Which of 10 crystals of space group Fm-3m that contain calcium has a transverse speed of sound of 1.6 km/s, within 0.1 km/s? The search answers this by calculating one candidate at a time with MACE-MPA-0 in MACE.

The following table gives the mean nearest-neighbour distance of each candidate. The values come from earlier calculations.

```
candidate  mean nearest-neighbour distance (Å)
Ca2HfGeO6                               2.0834
Ca2AlRuO6                               2.0521
BaCaSn2O6                               2.2351
BaCa3                                   3.9204
SrCaZr2O6                               2.2624
Ca6Sb2AsN                               2.6907
CaLaAl2O6                               2.0531
Sr7Ca                                   4.2272
Ba2CaWO6                                2.2048
BaCaTi2O6                               2.1466
```

Among crystals of space group Fm-3m that contain calcium, a larger mean nearest-neighbour distance mostly goes with a lower transverse speed of sound. The search uses this to pick candidates. Candidate 1 is Ca2HfGeO6, with a transverse speed of sound of 3.3 km/s. This is above the target. The next crystal is BaCa3, whose mean nearest-neighbour distance of 3.9204 Å is larger. It gives 1.6 km/s. This is within the tolerance. This crystal is the one sought.